We searched for the thickness of a film with (010) faces that gave AlGa2N3 (Imm2) a minimum direct gap of 3.50 eV, within 0.01 eV. The calculations used HSE06@PBE in GPAW 26.7.0. Before these calculations, the structures were relaxed with PBEsol. The answer had to come from runs at 4.7, 9.5, 14.2 and 18.9 Å. Those were the only settings allowed.

The first run was at 4.7 Å. It gave 3.09 eV. The first run sat at the edge of the available settings, and its value came out too low. That left one side to search. 9.5 Å came next and gave 3.47 eV. The result improved but did not reach the target. At 18.9 Å, further along, we got 3.53 eV. The target lay between the results at 9.5 Å and 18.9 Å. So we tried 14.2 Å, between them. It gave 3.49 eV. The target was 3.50 eV, and this result fell within the tolerance. The search ended.